# Strain normal to the plane of SiGe2Pb (P3m1) as a function of biaxial strain in the (0001) plane

A target strain normal to the plane of -0.41 %, with a tolerance of 0.08 %, is set for SiGe2Pb (P3m1). The required biaxial strain in the (0001) plane is located by calculations with PBE in VASP. Runs are possible only at the following settings: -1.5, -0.75, +0.75 and +1.5 %.

At -0.75 %, a value of 0.40 % is obtained in the first run. The value obtained so far is too high. Since a crystal that is stretched in a plane usually gets thinner across it, +1.5 % was run next, and -0.76 % was obtained. A straight line through the last two runs reaches the target at about +0.82 %. The nearest available setting, +0.75 %, gives -0.39 %. The result is close enough to -0.41 %, so the search is ended. In total, three runs were made.